### Finding the strain along [001] under uniaxial stress that gives Y3Si6N11 (P4bm) a chosen effective hole mass

The effective hole mass of Y3Si6N11 (P4bm) is to be brought to 1.57 mₑ, within 0.01 mₑ, by a suitable choice of strain along [001] under uniaxial stress. The calculations use PBE in VASP. The choice is limited to -2, -1, 0, +1 and +2 %, since these are the only settings at which runs can be made.

A first run is made at 0 %. It gives 1.59 mₑ.

This is too high. With only one run, the direction is not yet known, so a second run is made at -2 %. It gives 1.67 mₑ.

Going in the other direction, the next run at +2 % gives 1.55 mₑ.

The last two results, joined by a straight line, reach the target at about +1.3 %. A run at +1 %, the nearest setting, gives 1.57 mₑ.

This is within the tolerance of the target, so the search ends after four runs.